The question is which of 11 films with (100) faces that contain oxygen comes within 0.10 eV of an electron affinity of 4.54 eV. Calculations with PBEsol in SIESTA check one candidate at a time. A prior relaxation with r2SCAN supplies the structures used here.

Earlier calculations give the band gap of each candidate:

\begin{tabular}{lrrr}
\hline
candidate & crystal structure & film & band gap (eV) \\
\hline
ZrSeO(100) & P4/nmm & 3.6 Å & 1.246 \\
HfO2(100) & Pca2\_1 & 10.4 Å & 4.103 \\
Sc2O3(100) & C2/m & 16.9 Å & 3.722 \\
NaNiO2(100) & C2/m & 5.0 Å & 0.208 \\
Lu4S5O(100) & C2 & 19.6 Å & 2.305 \\
YOF(100) & P4/nmm & 5.7 Å & 3.898 \\
HfNbNO3(100) & P2\_1 & 14.9 Å & 2.493 \\
GeO2(100) & rutile & 4.4 Å & 2.642 \\
ZrSiGe2O8(100) & Cmmm & 9.3 Å & 0.974 \\
NbCrO4(100) & I-4m2 & 7.7 Å & 0.444 \\
CO2(100) & P4\_12\_12 & 8.1 Å & 4.690 \\
\hline
\end{tabular}

For films with (100) faces that contain oxygen, earlier results link a larger band gap to a smaller electron affinity in most cases. The search uses this to pick candidates. The search begins with HfO2(100), whose electron affinity is 2.89 eV. The value is too low. Next comes HfNbNO3(100), with a smaller band gap of 2.493 eV, and it gives 4.34 eV. A linear estimate points to a band gap of roughly 2.271 eV. The closest remaining candidate is Lu4S5O(100), with 2.305 eV. It yields 3.06 eV. The rule of thumb fails for Lu4S5O(100), whose result lies further from the target. Other factors than the band gap matter too. Since the value is too low, we choose ZrSiGe2O8(100), whose band gap is smaller at 0.974 eV. Its result is 5.92 eV. A straight line through the last two results puts the target at a band gap of about 1.616 eV. Of the remaining candidates, ZrSeO(100) comes closest (1.246 eV) and gives 4.47 eV. The result matches the target of 4.54 eV within the tolerance. This is the crystal the search looks for.